Searching crystals that contain phosphorus for a given band gap

This search runs through 9 crystals that contain phosphorus one by one. It stops at a band gap of 0.9 eV, within 0.2 eV. All calculations use AM05 in VASP. Structure relaxation used a different method: r2SCAN.

The mean atomic mass of all candidates is already at hand:

```
candidate,structure,mean atomic mass (u)
ScPO4,I4_1/amd,23
InPO4,I4_1/amd,35
LiPTeO6,Imma,29
NaMgP,P6_3mc,26
Cs2AsPH4O8,Pm,31
GaIn4Bi2P3,Imm2,104
In5SbAsP3,R3m,86
Ga5AsP3N,Imm2,53
Al3In2As3P2,R3m,60
```

The choice is guided by earlier results for crystals that contain phosphorus. There, a higher mean atomic mass usually means a smaller band gap.

The first candidate is ScPO4. Its band gap comes out at 4.6 eV.

The result is too high. Next is Al3In2As3P2, with a higher mean atomic mass (60 u). It gives 0.9 eV.

This is the crystal sought. The search ends.